This section finds the pressure that gives WSi2 (I4/mmm) a c-axis Drude plasma energy of 3.286 eV, within 0.010 eV. All runs used PBEsol as implemented in GPAW. Only 0, 4, 8, 12 and 16 GPa are available as settings for the runs.

A first calculation at 8 GPa yields 3.209 eV. This is too low. To find the direction, we made a second run at 16 GPa, which gives 3.346 eV. A straight line through the last two runs points to about 12.5 GPa. The run at 12 GPa, the nearest setting, gives 3.279 eV. The search stops here, since the result matches 3.286 eV within the tolerance.